At which share of O replaced by N does the lattice parameter c of CaZn3O4 (Amm2) come to 8.5594 Å, within 0.0100 Å? We answer this with MACE-MPA-0 calculations in MACE. At present, runs can be done only at 0, 6.25, 12.5 and 25 %.

We start at 0 % and obtain 8.3652 Å. Since the first run, at an extreme setting, came out too low, settings on only one side are left. Next: 6.25 %, giving 8.4020 Å.

The change went the right way but not far enough. Moving on to 12.5 % gives 8.4469 Å. A linear estimate from the last two runs puts the target near 28.2 %. We run at 25 %, the closest available setting, and get 8.5584 Å. This is close enough to the target, and the search ends after four runs.